Finding the strain along [001] under uniaxial stress that gives Sn3SeS2 (C2/m) a set minimum direct gap

At which strain along [001] under uniaxial stress would the minimum direct gap of Sn3SeS2 (C2/m) come to 0.619 eV, within 0.008 eV? We answered this with HSE06@PBE runs in GPAW. The structures had been relaxed beforehand with rev-vdW-DF2. Runs were possible only at -2, -1, 0, +1 and +2 %.

The first run, at 0 %, gave 0.532 eV. As the value was too low and the direction unclear, we made a second run at -1 %. The result was 0.494 eV.

Following a straight line through the previous two runs to about +2.3 %, we ran at the nearest setting, +2 %, and obtained 0.614 eV. This met the target of 0.619 eV within the tolerance after three runs in total.

For reference, the table gives every run in the order it was made.

| strain (%) | minimum direct gap (eV) |
|---|---|
| 0 | 0.532 |
| -1 | 0.494 |
| 2 | 0.614 |